This search covers 12 crystals of space group P6_3mc and targets a volume per atom of 17.806 Å³ within 0.700 Å³. The volume per atom is calculated for each candidate in turn, with PBEsol in VASP 6.6.1.

For all candidates, the mean atomic mass is known in advance:

\begin{tabular}{lr}
\hline
candidate & mean atomic mass (u) \\
\hline
Ga3As2P & 65.0 \\
KSnAs & 77.6 \\
SiGe & 50.4 \\
AlPO4 & 20.3 \\
CeCuSn & 107.5 \\
Y2AlN3 & 41.1 \\
LaAuGe & 136.2 \\
ZnCdSe2 & 83.9 \\
SiSnC2 & 42.7 \\
ZnHg3S4 & 99.4 \\
KZnSb & 75.4 \\
MgCu4O5 & 35.8 \\
\hline
\end{tabular}

For crystals of space group P6_3mc, earlier results suggest that the volume per atom is mostly larger where the mean atomic mass is higher, and the search follows this trend. We start with ZnCdSe2, which gives 25.240 Å³. To bring the value down, the search moves to a lower mean atomic mass and takes SiGe (50.4 u), which gives 21.213 Å³. Drawing a straight line through the latest two results gives a mean atomic mass of about 22.1 u. We calculate AlPO4 (20.3 u) and obtain 17.679 Å³. The search ends here, since this crystal is the one that matches 17.806 Å³.